Adjusting the shear strain between [110] and [001] to obtain a chosen mean nearest-neighbour distance for Sc3PbB (Pm-3m)

At which shear strain between [110] and [001] does the mean nearest-neighbour distance of Sc3PbB (Pm-3m) come to 2.537 Å, within 0.001 Å? This is determined here by calculations with PBE, carried out in VASP. Only the settings 0, +1.5, +3 and +4.5 % were available for the runs.

Starting from +1.5 %, the first result is 2.534 Å. The result falls short of the target, and one run is not enough to tell which way to go. At +3 %, the second run yields 2.530 Å. From the last two runs, a linear estimate puts the target at about +0.4 %. The closest setting available is 0 %, and there the result is 2.537 Å. The result lies within the tolerance, and the search is complete after three runs.

The following table gathers every run from the preceding description, in chronological order.

| strain (%) | mean nearest-neighbour distance (Å) |
|---|---|
| 1.5 | 2.534 |
| 3 | 2.530 |
| 0 | 2.537 |